Target: Fermi velocity of AuPt (R-3m) equal to 6.658 ×10⁵ m/s (tolerance 0.060 ×10⁵ m/s). Varied: biaxial strain in the (0001) plane. Method: PBEsol, the unnamed code. No runs are provided outside the set -1.6, -0.8, 0, +0.8 and +1.6 %.

At 0 %, the first calculation yields 6.347 ×10⁵ m/s. This is too low. A single run does not show which direction raises the value, so a second run is made at −0.8 %. It gives 6.674 ×10⁵ m/s. The result matches 6.658 ×10⁵ m/s within the tolerance. The search ends after two runs. The interpolated setting for exactly 6.658 ×10⁵ m/s is about −0.761 %.